Finding the strain along [0001] under uniaxial stress that gives FeTe (NiAs type) a target mean nearest-neighbour distance

The goal is the strain along [0001] under uniaxial stress that brings the mean nearest-neighbour distance of FeTe (NiAs type) to 2.545 Å, within 0.001 Å. We calculate with PBEsol in VASP 6.6.1. For this question, the data set offers runs at -1, -0.5, +0.5 and +1 % and nowhere else.

The search begins at +0.5 %, which gives 2.563 Å.

So far the result is too high. Because stretching a crystal usually moves its atoms apart, the next run uses −0.5 % and obtains 2.551 Å.

From a linear estimate through the last two points, the target lies near −1.00 %. We take −1 %, the nearest setting, and get 2.545 Å.

That matches the target of 2.545 Å within the tolerance, and the search ends after three runs.